**Reaching a target mean nearest-neighbour distance in AlGaInP3 (Cm) by adjusting the biaxial strain in the (100) plane**

Which biaxial strain in the (100) plane gives AlGaInP3 (Cm) a mean nearest-neighbour distance of 2.384 Å, within 0.001 Å? Calculations with r2SCAN, carried out in VASP 6.6.1, settle this. Calculations are available only at -1.6, -0.8, 0, +0.8 and +1.6 %.

The first setting tried is +0.8 %. It gives 2.395 Å. The value so far is too high. It is known that stretching a crystal usually moves its atoms apart. The next run therefore uses 0 %, which gives 2.390 Å. Drawing a straight line through the two latest points places the target near -0.96 %. The run is made at -0.8 %, the nearest available setting, and gives 2.385 Å. With this value the target is reached within the tolerance. The search is complete.

The table below lists all runs described above. They appear in the order in which they were made.

```
strain (%)  mean nearest-neighbour distance (Å)
0.8                                       2.395
0                                         2.390
-0.8                                      2.385
```